Calculations with HSE06@PBE, run in GPAW, are used here to find the number of layers that brings the minimum direct gap of MoTe2 (P6_3/mmc) to 1.66 eV within 0.01 eV. The atoms sit where a prior relaxation with rev-vdW-DF2 placed them. The search is confined to 1, 2, 3 and 4 layers, as these are the only settings at which runs can be made.

The first run, at 3 layers, gives 1.57 eV. Since the result falls short and one run cannot tell the direction, another run at 1 layer is made. The result is 1.66 eV. With that, the target of 1.66 eV is met within the tolerance after two runs.